Which of 9 crystals that contain arsenic has an effective electron mass of 0.10 mₑ, to within 0.01 mₑ? To answer this, candidates are calculated one after another with r2SCAN in GPAW. Earlier calculations provide the minimum direct gap for every candidate, as given in the following table.

```
candidate	structure	minimum direct gap (eV)
Ga3AlAs4	Amm2	1.19
AlAs	wurtzite	2.28
Al4Cu2AsPSe4	C222	1.22
MgAg2HgAs2S6	P1	1.88
Ga2CuAsS2	I-4m2	0.37
Al2InAsP2	Imm2	1.57
AlAs	zinc blende	2.62
AlGa2As2P	P3m1	1.56
Ag3AsS4	I-42m	0.78
```

Earlier results for crystals that contain arsenic show that those with a larger minimum direct gap mostly have a larger effective electron mass. This guides the choice of candidates. For Ag3AsS4, the first candidate, the effective electron mass comes out as 0.15 mₑ. As the result exceeds the target, the next candidate should have a smaller minimum direct gap. Ga2CuAsS2, at 0.37 eV, is chosen and yields 0.10 mₑ. Accordingly, this is the crystal sought, and the search is concluded.